Mean nearest-neighbour distance of AlN (wurtzite) as a function of share of Al replaced by In

This entry determines the share of Al replaced by In at which AlN (wurtzite) attains a mean nearest-neighbour distance of 1.97 Å, within a tolerance of 0.01 Å. The calculations use PBE and were run in VASP 6.6.1. Only the settings 0, 25, 50, 75 and 100 % are accessible to calculation.

The initial run is made at 0 %. It gives 1.90 Å.

The search began at a setting at the edge of the range, where the value proved too low. This leaves settings on a single side, of which 25 % comes next. Its result is 1.92 Å.

The direction was right, the distance too small. A run at 75 %, beyond the last setting, gives 2.07 Å.

According to a straight line through the last two points, the target lies at about 42 %. Of the available settings, 50 % is nearest. It yields 1.97 Å.

This result agrees with the target of 1.97 Å within the tolerance, and the search ends after four runs.

All runs discussed in this entry are summarised in the table below, in chronological order.

```json
[
  {"share replaced (%)": 0, "mean nearest-neighbour distance (Å)": 1.90},
  {"share replaced (%)": 25, "mean nearest-neighbour distance (Å)": 1.92},
  {"share replaced (%)": 75, "mean nearest-neighbour distance (Å)": 2.07},
  {"share replaced (%)": 50, "mean nearest-neighbour distance (Å)": 1.97}
]
```